### Finding the right uniaxial strain along z for a chosen volume per atom in Nb (bcc)

The task is to find the uniaxial strain along z at which Nb (bcc) has a volume per atom of 18.23 Å³, within 0.03 Å³, using r2SCAN calculations in the unnamed code. Runs are possible at 0, +0.5, +1, +1.5, +2, +2.5 and +3 %, and at no other settings.

The first run, at 0 %, gives 18.04 Å³.
It is well established that stretching a crystal usually gives it more volume. Given that the current value is too low, +0.5 % is the natural next choice, and it yields 18.13 Å³.
Going by a straight line through the last two runs, the target should be near +1.06 %. The nearest setting, +1 %, produces 18.22 Å³.
This run at +1 % gives 18.22 Å³, close enough to 18.23 Å³. The search took three runs.

Laid out in order, the runs described above look like this.

```
strain (%)  volume per atom (Å³)
0                          18.04
0.5                        18.13
1                          18.22
```